To find at which biaxial strain in the (100) plane the volume per atom of SrSnO3 (Imma) comes to 13.22 Å³, within 0.04 Å³, we ran calculations with rigid-ion Morse in LAMMPS. The available settings are limited to -2, -1, 0, +1 and +2 %, and no runs are possible between or beyond them.

We start at 0 %, which gives 13.38 Å³. So far the result is too high. It is known that stretching a crystal usually gives it more volume, and this points to −1 % as the next setting. That run gives 13.20 Å³. This is within the tolerance, so the search ends here after two runs. By interpolation between the runs, the setting for exactly 13.22 Å³ is about −0.89 %.